Tuning the volume per atom of LaTiAlPbO6 (P4_2/mmc) by adjusting the biaxial strain in the (001) plane

The question is simple: for which biaxial strain in the (001) plane does the volume per atom of LaTiAlPbO6 (P4_2/mmc) come to 11.28 Å³, within a margin of 0.02 Å³? Calculations with r2SCAN in VASP supply the answer. Only certain settings are open to the calculations here, namely -3, -2, -1 and 0 %.

The first run, at 0 %, gives 11.54 Å³. So far the value is too high. Since stretching a crystal usually gives it more volume, the next setting to try is -1 %, which gives 11.41 Å³. If the last two results are joined by a straight line, the target lies at about -2.0 %. The nearest setting available, -2 %, gives 11.28 Å³. Close enough to the target of 11.28 Å³, that result ends the search.